Finding the pressure that gives Mg3Ag2P2S (P4/mmm) a chosen mean nearest-neighbour distance

Using PET-OMAD-S in UPET, we look for the pressure that brings the mean nearest-neighbour distance of Mg3Ag2P2S (P4/mmm) to 2.613 Å, within 0.008 Å. The runs can only be made at the following settings: 0, 4, 8, 12 and 16 GPa.

The search begins with a run at 16 GPa, which gives 2.493 Å. We know that pressure usually brings the atoms closer together. With the current value too low, this points to 8 GPa as the next setting, which gives 2.550 Å. A straight line through the last two runs reaches the target at about -0.8 GPa. The nearest available setting is 0 GPa, which gives 2.628 Å. Since the results at 0 GPa and 8 GPa lie on either side of the target, we try 4 GPa, which lies between them. This gives 2.587 Å. The target 2.613 Å lies between the results for 0 GPa and 4 GPa, which are neighbouring settings, but neither result is within the tolerance. The closest is 0 GPa, with 2.628 Å. A straight line between the two results reaches the target at about 1.5 GPa.

The table below lists all the runs described above, in the order in which they were carried out.

| pressure (GPa) | mean nearest-neighbour distance (Å) |
|---|---|
| 16 | 2.493 |
| 8 | 2.550 |
| 0 | 2.628 |
| 4 | 2.587 |